The aim was a density of 5.923 g/cm³ for CaTl2Si2 (P4mm), within 0.008 g/cm³, by varying the biaxial strain in the (110) plane. Calculations used PBEsol in VASP. Only -1, -0.5, 0, +0.5 and +1 % are available as settings for the runs.

The run at 0 % gives 5.878 g/cm³.

It is known that stretching a crystal usually lowers its density. The result so far was too low, so the next setting was -0.5 %. This gave 5.919 g/cm³. The result is close enough to 5.923 g/cm³, so no further runs were needed.